**Selecting among crystals of two elements by their mean nearest-neighbour distances**

This search targets a mean nearest-neighbour distance of 2.77 Å (within 0.04 Å) among 13 crystals of two elements. I calculate candidates one by one with revPBE in SIESTA 5.4.2.

Each candidate's mean atomic mass is known in advance, as listed in the following table.

| candidate | structure | mean atomic mass (u) |
|---|---|---|
| FePd3 | Cu3Au type | 93.8 |
| FeNi | CsCl type | 57.3 |
| AlCo | CsCl type | 43.0 |
| SnO2 | rutile | 50.2 |
| WO3 | P4/ncc | 58.0 |
| Al2Mo | I4/mmm | 50.0 |
| YZn | CsCl type | 77.1 |
| LaP | rock salt | 84.9 |
| FeNi | P4/mmm | 57.3 |
| LiBi | P4/mmm | 108.0 |
| WSi2 | I4/mmm | 80.0 |
| MoSi2 | fluorite | 50.7 |
| WMo | CsCl type | 139.9 |

Among crystals of two elements, a higher mean atomic mass has mostly gone with a larger mean nearest-neighbour distance in earlier results, and I rely on this to choose among the candidates.

A first calculation for AlCo yields 2.48 Å. The value lies below the target, so I select WO3, with a higher mean atomic mass of 58.0 u. I find 1.84 Å. WO3 does not follow the rule of thumb, indicating that factors other than the mean atomic mass also count. Since the value is too low, the next candidate should have a higher mean atomic mass. I take WMo (139.9 u), which yields 2.76 Å. This crystal is the one sought, as its value is close enough to 2.77 Å to meet the tolerance.